### Locating a target minimum direct gap for Ge (diamond) by scanning the thickness of a hydrogen-capped film with (110) faces

For Ge (diamond), the thickness of a hydrogen-capped film with (110) faces giving a minimum direct gap of 2.09 eV within 0.05 eV is sought through PBEsol calculations in Quantum ESPRESSO. The accessible settings are limited to 4, 6, 8 and 10.1 Å.

We start at 6 Å and obtain 1.45 eV. This is too low, and one run does not indicate the direction, so a second run at 4 Å follows. It gives 2.06 eV. The result agrees with the target of 2.09 eV within the tolerance, and the search is complete.